The question was which strain along [001] under uniaxial stress gave ScAlO3 (Cm) a density of 3.669 g/cm³, within 0.004 g/cm³. It was answered with calculations using PBEsol in VASP 6.6.1. The set of settings at which runs could be made was restricted to -3.6, -2.4, -1.2 and 0 %.

The search began at 0 %, which gave 3.582 g/cm³.

The current value was too low, and stretching a crystal usually lowers its density. Accordingly, -2.4 % was chosen as the next setting. Its run gave 3.626 g/cm³.

The last step had gone the right way but not far enough, so the next run was made at -3.6 %, further on. It gave 3.668 g/cm³.

This met the tolerance, and no further runs were needed. In total, three runs were made.